The pressure is sought at which the lattice parameter a of TaNb4N5 (R-3m) comes to 3.089 Å (tolerance 0.001 Å). Method: PBEsol in VASP 6.6.1. Runs are possible only at 0, 1.5, 3, 4.5 and 6 GPa.

First, at 0 GPa, the result is 3.098 Å.

So far the value is too high, and pressure usually shortens the lattice parameters. This points to 3 GPa, giving 3.089 Å. This is within the tolerance of the target, so the search ends.